Which of 11 crystals of space group I4/mmm that contain cadmium has an elastic constant C13 of 75 GPa, to within 1 GPa? Each candidate is calculated in turn with PET-OMAD-S in UPET.

Previously calculated values of the formation energy are as follows for each candidate.

| candidate | formation energy (eV/atom) |
|---|---|
| Cd5Te4Se | -0.291 |
| Cd4CCl4 | -0.315 |
| Hf2Cd | -0.108 |
| Ti2Cd | -0.110 |
| SrCd2Ge2 | -0.345 |
| Cd2SnSe3 | -0.460 |
| ZrCd3 | -0.098 |
| Cd2SnS3 | -0.511 |
| SrCd2Si2 | -0.272 |
| LaCd4 | -0.209 |
| Ca2CdH6 | -0.306 |

In earlier results for crystals of space group I4/mmm that contain cadmium, those with a higher formation energy have mostly had a higher elastic constant C13. This trend, which holds for crystals of space group I4/mmm that contain cadmium, is used to guide the choice.

The search starts with Cd2SnS3, which gives 42 GPa. The result falls short of the target, so a crystal with a higher formation energy is needed. LaCd4, with -0.209 eV/atom, gives 49 GPa. Since this lies below the target, the next candidate is ZrCd3, with a higher formation energy of -0.098 eV/atom. It gives 75 GPa. With this result the crystal sought has been found, and the search ends.